Setting the thickness of a hydrogen-capped film with (10-11) faces to reach a wanted ionisation energy for C (R-3)

The task: find the thickness of a hydrogen-capped film with (10-11) faces at which C (R-3) has an ionisation energy of 4.08 eV, give or take 0.04 eV. Each trial is a PBE calculation run in SIESTA. The atomic positions and cell shapes were taken from a relaxation with r2SCAN. Only the settings 3.9, 7.1, 10.2 and 13.4 Å are open to us, so we work with these.

We start at 7.1 Å. The result is 4.25 eV.

The value is above the target, but a single run does not show the direction. A second run at 13.4 Å gives 3.98 eV.

Now the target is bracketed by 7.1 Å and 13.4 Å. We pick 10.2 Å, between the two, and get 4.07 eV.

This meets the target of 4.08 eV within the tolerance, which took three runs in all.

The table below lists every run described above, in the order in which it was made.

| thickness (Å) | ionisation energy (eV) |
|---|---|
| 7.1 | 4.25 |
| 13.4 | 3.98 |
| 10.2 | 4.07 |